Screening crystals of space group P3m1 for a chosen maximum zone-centre phonon frequency without LO shift

Among 11 crystals of space group P3m1, one with a maximum zone-centre phonon frequency without LO shift of 308.34 cm⁻¹ is sought. The tolerance is 20.00 cm⁻¹. Candidates are calculated one after another with SevenNet-l3i5 in SevenNet 0.13.0. For each candidate, the bulk modulus is already known from previous calculations. The table collects these values.

```
candidate   bulk modulus (GPa)
TiTa2V5C4                  200
Zn3CdSe2S2                  58
Si3Ge3Sn2                   58
MgZnCdTe3                   36
Mg2HgTe2Se                  35
Mg4MnS5                     57
Si3Sn4C                     57
MgGeN2                     136
AlCo2Ag2P                   88
FeW3B8                     325
TaNbN                      253
```

For crystals of space group P3m1, earlier results link bulk modulus and maximum zone-centre phonon frequency without LO shift. A higher value of one mostly comes with a higher value of the other. The choice of candidates follows this.

The first run is for TiTa2V5C4. It gives 620.26 cm⁻¹. This result is too high. A crystal with a lower bulk modulus is therefore next. This is Zn3CdSe2S2, with a bulk modulus of 58 GPa. It gives 297.37 cm⁻¹. The result matches the target of 308.34 cm⁻¹ within the tolerance. The search ends with this crystal.